### Looking for the right volume per atom among crystals of space group I4/mmm

In this exercise, we search 12 crystals of space group I4/mmm for one with a volume per atom of 12.6 Å³, to within 0.7 Å³. Each candidate is calculated separately with SevenNet-l3i5 in SevenNet 0.13.0. We already know the mean atomic mass of all candidates. They are listed below.

| candidate | mean atomic mass (u) |
|---|---|
| AlRu7 | 91.81 |
| LaPd2Si2 | 81.58 |
| Sr4Fe2NiPtO12 | 45.40 |
| Y2CuO4 | 43.62 |
| Ba4As2O | 102.17 |
| ZrNi2Si2 | 52.96 |
| Ba3In2O5F2 | 63.30 |
| Hf2Ag | 154.95 |
| Sr2AgO4 | 49.59 |
| Sr4Sb2O | 87.14 |
| Tl2Cd2CuO6 | 72.10 |
| Ce2CuO4 | 58.25 |

We pick candidates with one trend in mind. In earlier results for crystals of space group I4/mmm, a higher mean atomic mass mostly came with a larger volume per atom. Our first run is for Hf2Ag, which gives 20.8 Å³. The result is above the target. We therefore pick a crystal with a lower mean atomic mass, Ba4As2O (102.17 u), and get 34.0 Å³. The result for Ba4As2O is further off, although the rule of thumb said otherwise. This shows that the mean atomic mass does not tell the whole story. We go on. Since we are above the target, we move to a lower mean atomic mass and try Y2CuO4, with a mean atomic mass of 43.62 u. This gives 12.7 Å³. This is within the tolerance, so this crystal is the one we were looking for.